To find the biaxial strain in the (111) plane that brings the volume per atom of ZnO (rock salt) to 9.963 Å³ (within 0.020 Å³), a series of PBE calculations was run in VASP 6.6.1. Runs are available only at -2, -1, 0, +1 and +2 %.

Starting at 0 % yields 10.206 Å³.
The value so far is too high. Since stretching a crystal usually gives it more volume, the next run moves to -1 %, which gives 10.084 Å³.
Drawing a straight line through the last two results puts the target near -2.0 %. At -2 %, the nearest setting available, the result is 9.962 Å³.
This lies within tolerance of the target of 9.963 Å³, and the search ends after three runs.